## Screening crystals of three elements by elastic constant C13

To identify which of 13 crystals of three elements has an elastic constant C13 of 44.51 GPa within 6.00 GPa, we calculate the candidates one at a time with SevenNet-0 in SevenNet. We collect the volume per atom of the candidates, taken from earlier calculations, in the following table.

| candidate | structure | volume per atom (Å³) |
|---|---|---|
| NaPbO2 | P4/mmm | 14.175 |
| Si7GeC8 | R3m | 10.707 |
| YGaPb | P-62m | 25.125 |
| RhIr2Mo | P3m1 | 14.788 |
| Ni3Si5As | P3m1 | 13.891 |
| Mg2Ni3N | R-3m | 11.442 |
| Al3AsP2 | P3m1 | 21.637 |
| FeCo2Ni | P4mm | 10.815 |
| In2AsP | R3m | 27.901 |
| NbMoSi4 | P4/mmm | 14.315 |
| Pb6TeSe5 | P3m1 | 38.588 |
| Co3Ni5Ru2 | P-6m2 | 11.622 |
| BaTiTe3 | P6_3/mmc | 32.084 |

The choice follows a trend from earlier results for crystals of three elements: those with a larger volume per atom mostly show a lower elastic constant C13.

The first candidate, NbMoSi4, gives 122.90 GPa. This is too high, so we turn to a crystal with a larger volume per atom: YGaPb, with 25.125 Å³, gives 48.52 GPa. This crystal is the one sought, and the search ends.